Which of 14 crystals of four elements reaches a mean nearest-neighbour distance of 2.456 Å, within 0.040 Å? To answer this, the mean nearest-neighbour distance is calculated with PET-OMat-S+D3(BJ) in UPET 0.3.1, one candidate after another. Already known for each candidate is the mean atomic mass, which the following table lists.

\begin{tabular}{lrr}
\hline
candidate & structure & mean atomic mass (u) \\
\hline
Al2PBrCl2 & P2/m & 39 \\
ZrHfSi2O8 & Amm2 & 38 \\
CaTi2PbO6 & P4/mmm & 44 \\
W2MoTe3Se3 & Cm & 120 \\
YScInN3 & Cmcm & 48 \\
AlB2AsP2 & Imm2 & 31 \\
Be2Cd3Se4S & I-4m2 & 70 \\
ZrSi4GeN8 & Pm & 28 \\
Zn2CdHgS4 & Cm & 72 \\
Li2HfWO6 & R3 & 47 \\
Bi2Sb2Te3S3 & Cm & 114 \\
Bi2Sb2Te3S3 & R3m & 114 \\
Al3Ga2InAs6 & Pm & 65 \\
Na2ZnSi2O6 & Fdd2 & 24 \\
\hline
\end{tabular}

Among crystals of four elements, a higher mean atomic mass has mostly gone together with a larger mean nearest-neighbour distance in earlier results, which provides a guide for the search.

The first crystal calculated is Bi2Sb2Te3S3 (R3m), which gives 2.860 Å. Because the value exceeds the target, Be2Cd3Se4S is tried next, since its mean atomic mass of 70 u is lower. It returns 2.423 Å. This is accordingly the crystal that the search set out to find.